This search varies the biaxial strain in the (0001) plane for AlN (wurtzite). The target is a band gap of 5.81 eV, give or take 0.03 eV. The calculations use PBE0@PBE in GPAW. Before these calculations, the structures had been relaxed with r2SCAN. We can run at 0, +1, +2 and +3 %. No other settings are possible.

A run at +3 % comes first. It gives 5.60 eV.

The first run sat at the edge of the available settings. Its value came out too low. All remaining candidates lie on one side, and +2 % is next. It yields 5.81 eV. This result meets the target. The search stops after two runs.